Locating the biaxial strain in the (001) plane that yields the required Drude plasma energy in NbC (rock salt)

Runs with PBEsol in VASP are used to determine the biaxial strain in the (001) plane at which NbC (rock salt) has a Drude plasma energy of 7.439 eV, within 0.020 eV. The settings open to calculation are limited to 0, +1, +2 and +3 %.

At +3 %, the first calculation gives 7.325 eV. With the first result too low at an end of the range, only one side of the settings was left to try. Setting +1 % came next and yielded 7.482 eV.

On a linear estimate from the two latest runs, the target lies near +1.5 %. The nearest setting is +2 %, giving 7.401 eV. The search ends without a match. Settings +1 % and +2 % are neighbours whose results bracket 7.439 eV, yet both fall outside the tolerance. Of the two, +2 % comes closest at 7.401 eV. Linear interpolation puts the target at roughly +1.5 %.